## Searching among crystals of space group Pn-3m for a given formation energy

This section searches 10 crystals of space group Pn-3m for a formation energy of -0.068 eV/atom, with a tolerance of 0.010 eV/atom. The formation energy is calculated for each candidate in turn, with PBE in GPAW. The candidates and their volume per atom, as found in earlier calculations, are as follows.

| candidate | volume per atom (Å³) |
|---|---|
| Ag2O | 18.58 |
| Cu2S | 20.55 |
| Ag2S | 26.88 |
| Cd3Bi2 | 34.71 |
| In2S | 46.60 |
| Sn3Bi2 | 39.08 |
| Zn3Bi2 | 28.54 |
| Zr2HO3 | 10.95 |
| Au2S | 25.69 |
| Mg3Bi2 | 31.98 |

Earlier results for crystals of space group Pn-3m show that those with a larger volume per atom mostly have a higher formation energy. This guides the choice of the next candidate.

Starting with Ag2O, the formation energy comes out at -0.089 eV/atom. That is too low, so a crystal with a larger volume per atom comes next: Cu2S, whose volume per atom is 20.55 Å³. It gives -0.093 eV/atom. This step, to Cu2S, went against the rule of thumb and away from the target. The volume per atom is therefore not everything, and the search continues. To bring the value up, a crystal with a larger volume per atom is chosen: Au2S, at 25.69 Å³. It gives -0.067 eV/atom. This is the crystal the search was looking for, found after three runs.